This search asks at which biaxial strain in the (100) plane AlB2N3 (I-4m2) reaches a lattice thermal conductivity at 300 K of 201.0 W/(m K), within 2.0 W/(m K). VASP with PBEsol supplies the values. Only the settings -1, -0.5, 0, +0.5 and +1 % are available for a run, and the search stays within them.

We start at +1 % and obtain 171.1 W/(m K). The search starts at the end of the available range, but the value there is too low. As a result, every remaining candidate lies on one side, and 0 % comes next. It yields 195.9 W/(m K). The value moves toward the target without reaching it. A run further on, at -0.5 %, returns 207.8 W/(m K). Neither -0.5 % nor 0 % reaches the target within the tolerance, although their results lie on either side of 201.0 W/(m K), and no setting exists between them. The search therefore reports 0 %, the closer of the two, with 195.9 W/(m K). Connecting the two results by a straight line gives about -0.21 % for the target.